We are looking among 11 crystals of space group Amm2 for one with a volume per atom of 25.433 Å³, to within 0.700 Å³. Each candidate is calculated separately with LDA in the unnamed code.

The candidates and their known mean atomic mass are listed in the table below.

\begin{tabular}{lr}
\hline
candidate & mean atomic mass (u) \\
\hline
BaTaNb2O6 & 60 \\
TiAl4W & 57 \\
NaTaO3 & 50 \\
Ru3OsB8 & 48 \\
SrTaNb2O6 & 55 \\
CaTaNb2O6 & 50 \\
ScV2CoH6 & 21 \\
CaMg5GeSnO2 & 38 \\
Fe3OsB8 & 37 \\
La2I3F3 & 89 \\
Ba2Ge5Sn & 95 \\
\hline
\end{tabular}

Earlier results for crystals of space group Amm2 show that those with a higher mean atomic mass mostly have a larger volume per atom. We use this to guide the choice among the candidates.

We start with CaMg5GeSnO2, which gives 15.931 Å³. Since we fell short, we look for a higher mean atomic mass. BaTaNb2O6, at 60 u, gives 12.575 Å³. The value for BaTaNb2O6 moved the wrong way, which shows that the mean atomic mass is not the whole story. We keep going. To bring the value up we choose a higher mean atomic mass: Ba2Ge5Sn has 95 u and gives 25.111 Å³. That is close enough to 25.433 Å³, and this crystal is the one we were after.